Among 8 crystals of space group R3 that contain germanium, we look for one whose elastic constant C33 is 209.5 GPa, to within 8.0 GPa. Each candidate is calculated separately with PET-OMAD-S, using UPET 0.3.1.

The table below summarizes the volume per atom of each candidate, taken from earlier calculations.

| candidate | volume per atom (Å³) |
|---|---|
| Hg2Ge2N3Cl3 | 16.95 |
| Mg2TiGeSe6 | 22.05 |
| Ge3Sn3N8 | 13.08 |
| Si13Ge | 20.20 |
| Zn2Ge2N3Cl3 | 14.42 |
| Hf3Ge3N8 | 13.20 |
| MgCdGe2O6 | 10.54 |
| Si5GeSnC5 | 12.60 |

The choice is guided by what earlier results show for crystals of space group R3 that contain germanium. Within this group, a larger volume per atom mostly comes with a lower elastic constant C33. For Zn2Ge2N3Cl3, the first crystal we calculate, the elastic constant C33 is 153.9 GPa. The result is below the target. We therefore choose a candidate with a smaller volume per atom, namely Si5GeSnC5 at 12.60 Å³, and obtain 347.7 GPa. The last two results give a linear estimate. The target should lie at a volume per atom of about 13.90 Å³. Among those left, Hf3Ge3N8 is closest at 13.20 Å³. It yields 276.3 GPa. So the search ends without a match. Taking the results so far together with the rule that guided the search, the crystal we want should have a volume per atom between 13.20 Å³ and 14.42 Å³, yet none of the candidates we have not tried falls in that range. The closest we came was Zn2Ge2N3Cl3, at 153.9 GPa.